The aim here is to identify, among 11 crystals of space group Pm-3m, a crystal whose Young's modulus equals 100.8 GPa within 10.0 GPa. Candidates are calculated one after another with PET-OMat-S in UPET 0.3.1.

Earlier calculations provide the mean nearest-neighbour distance for every candidate, as given in the following table.

\begin{tabular}{lr}
\hline
candidate & mean nearest-neighbour distance (Å) \\
\hline
La3AlGe & 3.0998 \\
Ag3SbTe4 & 2.9912 \\
Hg3PbTe4 & 3.1372 \\
TiTa3B4 & 2.2894 \\
K3TeF & 2.8857 \\
Sc3AlGe & 2.7212 \\
Zn4TeSe3 & 2.7480 \\
Ti3NbN4 & 2.1566 \\
NiPd3Si8 & 2.4085 \\
Mn3InC & 2.1213 \\
Cd4TeS3 & 2.8470 \\
\hline
\end{tabular}

Earlier results for crystals of space group Pm-3m show that those with a larger mean nearest-neighbour distance mostly have a lower Young's modulus, and this guides the choice of candidates.

1. For K3TeF, the first candidate, the calculation yields 32.2 GPa.
2. The result lies below the target. A candidate with a smaller mean nearest-neighbour distance is therefore selected, namely Sc3AlGe, at 2.7212 Å, and its calculation yields 94.4 GPa.

Accordingly, this is the crystal that was looked for, and no further candidates need be examined.